This entry seeks a crystal with a maximum zone-centre phonon frequency without LO shift of 208.54 cm⁻¹, within 20.00 cm⁻¹, among 8 crystals of three elements. Each candidate is calculated in turn with SevenNet-0, using SevenNet. The mean nearest-neighbour distance of each candidate is known from earlier calculations and is listed below.

| candidate | structure | mean nearest-neighbour distance (Å) |
|---|---|---|
| In5Ag4Au3 | Cm | 2.844 |
| TiMoC | R3m | 2.107 |
| YZrHf2 | Pmm2 | 3.198 |
| LiAlF4 | R-3m | 1.938 |
| HfPtS4 | P-4m2 | 2.453 |
| GdPtBi | P4_2/mmc | 2.970 |
| Al5Co3Ru2 | P-6m2 | 2.592 |
| VPO4 | Cmcm | 1.618 |

The choice is guided by earlier results for crystals of three elements, in which a larger mean nearest-neighbour distance is mostly accompanied by a lower maximum zone-centre phonon frequency without LO shift. The first calculation, for GdPtBi, yields 135.45 cm⁻¹. The result falls short of the target. The next candidate is therefore In5Ag4Au3, whose mean nearest-neighbour distance is smaller at 2.844 Å, and it yields 160.76 cm⁻¹. Linear estimation from the last two results points to a mean nearest-neighbour distance near 2.606 Å. Al5Co3Ru2, whose mean nearest-neighbour distance is 2.592 Å, is the closest left, and it gives 385.51 cm⁻¹. Outcome: no match found. The results gathered, taken together with the rule that steered the search, place the mean nearest-neighbour distance of the wanted crystal between 2.592 Å and 2.844 Å. No remaining candidate has a mean nearest-neighbour distance in that interval. Closest result: In5Ag4Au3, with 160.76 cm⁻¹.